We searched for the biaxial strain in the (0001) plane that brings the minimum direct gap of ScZnInO4 (R3m) to 1.875 eV within 0.005 eV, using PBEsol in Quantum ESPRESSO 7.5. The calculations are limited to -2, -1, 0, +1 and +2 %.

First result: 1.887 eV, at -2 %. Since the first run was already at an end of the range and came out too high, all remaining settings lie on one side. -1 % is next and gives 1.875 eV. That matches 1.875 eV within tolerance, so the search stops here, after two runs.